# Tuning the density of Li4Mg2SnPb (R-3m) by strain along [0001] under uniaxial stress

The question here is at which strain along [0001] under uniaxial stress the density of Li4Mg2SnPb (R-3m) comes within 0.010 g/cm³ of 4.340 g/cm³. I answered it with MACE-MPA-0 calculations in MACE. The answer has to come from runs at -3, -1.5, 0, +1.5 and +3 %, as I cannot run at any other setting.

A first calculation at +1.5 % gives 4.278 g/cm³. So far the value is too low. Since stretching a crystal usually lowers its density, I moved to 0 %, which gives 4.345 g/cm³. I accepted this value, since it lies within the tolerance, and made no further runs.